## The biaxial strain in the (001) plane at which TiSi3C4 (P-4m2) reaches a target Young's modulus

We search for the biaxial strain in the (001) plane that sets the Young's modulus of TiSi3C4 (P-4m2) to 233.3 GPa within 2.0 GPa. Each run uses PBEsol in Quantum ESPRESSO 7.5. Calculations are available only at -2, -1, 0, +1 and +2 %.

The initial setting is 0 %. It yields 245.8 GPa. This value is too high. One run does not show the direction, so we try +1 %. It gives 253.4 GPa. A linear estimate from the last two runs points to about −1.6 %. We run the closest available setting, −2 %. This yields 212.0 GPa.

The results at −2 % and 0 % bracket the target. The next run uses −1 %, between the two. This yields 232.9 GPa. The search is complete after four runs, as this result lies within the tolerance. The exact value 233.3 GPa corresponds to roughly −0.97 %, by interpolation between the runs.